Sought here is a crystal among 10 crystals that contain lanthanum with a density of states near the Fermi level of 0.963 states/eV per atom, within 0.020 states/eV per atom. Values come from PBE in Quantum ESPRESSO 7.5, one candidate at a time.

Already known for every candidate is its mean atomic mass, given here.

| candidate | structure | mean atomic mass (u) |
|---|---|---|
| LaCrSO2 | P4/mmm | 51 |
| La3AlB | Pm-3m | 91 |
| La2Co3 | Cmce | 91 |
| LaPt2Si2 | I4/mmm | 117 |
| NaLaBi | I4/mmm | 124 |
| La2ScFeO6 | P4/mmm | 47 |
| LaYTi2O6 | P4/mmm | 42 |
| La2VRuO6 | P4/mmm | 53 |
| RbLaRu2O6 | P4/mmm | 52 |
| La2RuBiO6 | R3 | 68 |

Guiding the choice is a trend from earlier results for crystals that contain lanthanum: those with a higher mean atomic mass mostly have a higher density of states near the Fermi level. With RbLaRu2O6 as the starting point, the result is 0.697 states/eV per atom. Too low. Turning to a higher mean atomic mass, the next candidate is La2Co3 (91 u), which gives 0.974 states/eV per atom. The search ends here, after two runs: this crystal meets the target, 0.963 states/eV per atom.